This search looks for a formation energy of 0.566 eV/atom, within 0.060 eV/atom, among 12 crystals that contain boron. Each candidate is calculated in turn with LDA in SIESTA.

Each candidate is listed with its known mean atomic mass.

| candidate | structure | mean atomic mass (u) |
|---|---|---|
| AlBAs2 | Cm | 47 |
| InB4As5 | R3m | 53 |
| B3PN2 | C2/m | 15 |
| GaBN2 | P-6m2 | 27 |
| WBC | P-6m2 | 69 |
| AlB4N5 | Cm | 14 |
| Al2BP3 | Imm2 | 26 |
| AlBAsN | R3m | 32 |
| CoPdB2 | I-4m2 | 47 |
| AlB4PN4 | R3m | 16 |
| CrBC | P-6m2 | 25 |
| MoBC | P-6m2 | 40 |

In earlier results for crystals that contain boron, a higher mean atomic mass usually accompanies a higher formation energy. Candidates are chosen with this in mind. We start with AlB4PN4, which gives −1.149 eV/atom. The value lies below the target, so we move to a higher mean atomic mass. InB4As5 has 53 u and gives 0.069 eV/atom. Fitting a straight line to the last two results gives a mean atomic mass of about 68 u. Of the candidates left, WBC lies closest with 69 u. The calculation returns 0.573 eV/atom. This lies within the tolerance, so this crystal is the one looked for.